Which of 14 crystals of space group P4/mmm has a volume per atom of 29.39 Å³, within 0.60 Å³? You calculate the volume per atom for one candidate at a time with MACE-MPA-0 in MACE.

The mean atomic mass is known for all candidates and appears in the following table.

| candidate | mean atomic mass (u) |
|---|---|
| BaSnPb2O6 | 76.6 |
| ZnSiBi2 | 127.9 |
| WTeO6 | 50.9 |
| SrHfZn2 | 99.2 |
| NaPb | 115.1 |
| CoRuSi4 | 45.4 |
| HgPb3Te2S2 | 142.7 |
| BaCaGe2O6 | 41.9 |
| SrZrSnPbO6 | 60.1 |
| Cd2SeS | 84.0 |
| TlCuPb2O5 | 84.7 |
| Ba2ScTaO6 | 59.7 |
| Cd2Sn2Te3Se | 115.5 |
| Ca2NbBiO6 | 47.8 |

We pick candidates with a simple rule that holds for crystals of space group P4/mmm: a higher mean atomic mass usually comes with a larger volume per atom. Ca2NbBiO6 comes first, with a volume per atom of 15.17 Å³. The value is too low. Next is Cd2Sn2Te3Se, whose mean atomic mass of 115.5 u is higher, and the result is 29.44 Å³. The value is close enough to 29.39 Å³, so this crystal is the answer.